At what share of In replaced by Al does the gap between filled and empty levels of InSe (R3m) reach 1.332 eV, to within 0.020 eV? We answer this with calculations using HLE17 in VASP. The geometries come from an earlier relaxation with HSE06+D3. Calculations are possible at 0, 7.14, 12.5 and 25 %, but not at any setting in between.

At 12.5 %, the first calculation gives 1.109 eV.

That value is too low, but a single run does not show in which direction to move. A second run at 25 % gives 1.333 eV. This is within the tolerance, so the search stops here.